For Ti7Nb2 (P-6m2), we search for the strain along [0001] under uniaxial stress that brings the volume per atom to 17.23 Å³, accepting any result within 0.01 Å³. All runs use PBE in VASP 6.6.1. Runs are available at -1.6, -0.8, 0, +0.8 and +1.6 % and at no other settings.

A first calculation at -0.8 % returns 17.30 Å³. The value obtained so far is too high. Since stretching a crystal usually gives it more volume, the next run uses -1.6 %, which gives 17.23 Å³. With this result inside the tolerance, we stop after two runs.